**Finding the biaxial strain in the (001) plane that gives MgF2 (rutile) a desired minimum direct gap**

Using FLEUR with WC, we looked for the biaxial strain in the (001) plane at which MgF2 (rutile) attains a minimum direct gap of 6.71 eV, accepting results within 0.01 eV. The geometries used throughout were relaxed beforehand with PBE, a different method from the one used for the properties. Runs are available at -1.6, -0.8, 0, +0.8 and +1.6 % and at no other settings.

At 0 %, the starting point, the result is 6.77 eV.

The value lies above the target. With only one point we cannot tell the direction, so we tried +0.8 % next and obtained 6.72 eV. This is close enough to 6.71 eV to satisfy the tolerance, and the search stops at this point.